# On finding a specified effective hole mass among crystals that contain chlorine

Among 8 crystals that contain chlorine, we seek a crystal whose effective hole mass equals 0.94 mₑ to within 0.07 mₑ. Candidates are calculated one after the other with r2SCAN, using GPAW. Before these calculations, the structures were relaxed with PBE.

From earlier calculations, the band gap of the candidates is as follows.

```
candidate,band gap (eV)
CsRbPtCl6 (F-43m),2.3
CsMgCl3 (P6_3/mmc),5.9
CsRbMg2Cl6 (P-6m2),5.8
Sr2Bi2BrClO4 (Amm2),3.7
Na3VAs2Cl2 (Fmm2),0.7
Na3VP2Cl2 (Fmm2),0.8
ScBe2N2Cl (P-6m2),0.6
CsKAgSbCl6 (F-43m),1.7
```

Earlier results for crystals that contain chlorine show that those with a larger band gap mostly have a larger effective hole mass. This guides the choice of the next candidate.

The first calculation, for CsRbPtCl6, yields an effective hole mass of 3.48 mₑ. Since the value is too high, the search moves to a smaller band gap and takes ScBe2N2Cl (0.6 eV), which yields 0.91 mₑ. The crystal sought has thereby been found, after two runs in total.